### Selecting from crystals of three elements a crystal of given minimum optical phonon frequency

Among 10 crystals of three elements, we seek one whose minimum optical phonon frequency is 17.1 cm⁻¹ within 4.0 cm⁻¹, calculating candidates one by one with PET-OMat-S+D3(BJ) in UPET. The volume per atom of every candidate is already known from previous calculations. The values are as follows.

```
candidate        volume per atom (Å³)
Mg2BrCl3 (P3m1)                23.009
LaYSe3 (Pnma)                  27.491
Cd4TeS3 (P-4m2)                27.372
SiSeS (P3m1)                   19.774
Al2AsP (Pm)                    21.459
In2TeSe (P-6m2)                32.354
LiInTe2 (R3m)                  31.674
InCuO2 (R-3m)                  13.909
SnPbI4 (P2/m)                  41.084
Si3Ge3N8 (P-6)                 11.409
```

The choice is guided by earlier results for crystals of three elements, in which the minimum optical phonon frequency is mostly lower where the volume per atom is larger. For InCuO2, the first crystal calculated, the minimum optical phonon frequency is 124.2 cm⁻¹. The value lies above the target, and LiInTe2, whose volume per atom of 31.674 Å³ is larger, is tried next. The result is 25.5 cm⁻¹. A linear estimate places the target at a volume per atom of about 33.186 Å³, and the remaining candidate nearest to it is In2TeSe, whose volume per atom is 32.354 Å³. Its result is 17.5 cm⁻¹. As the value lies within the tolerance of the target, this crystal is the one sought, found after three runs.